Target: a product of resistivity and mean free path of 36.32 ×10⁻¹⁶ Ω m² for ScP (rock salt), within 0.50 ×10⁻¹⁶ Ω m². I vary the pressure and calculate with PBE, using VASP 6.6.1. I can only run the calculation at 0, 4, 8 and 16 GPa.

I start at 0 GPa. It gives 39.40 ×10⁻¹⁶ Ω m². I started at one end of the available settings and the value was too high. Every remaining setting lies on one side. With 8 GPa the value is 33.65 ×10⁻¹⁶ Ω m². A linear estimate gives about 4.3 GPa. I take 4 GPa, the nearest setting, and get 36.07 ×10⁻¹⁶ Ω m². This is close enough to 36.32 ×10⁻¹⁶ Ω m². The search ends after three runs.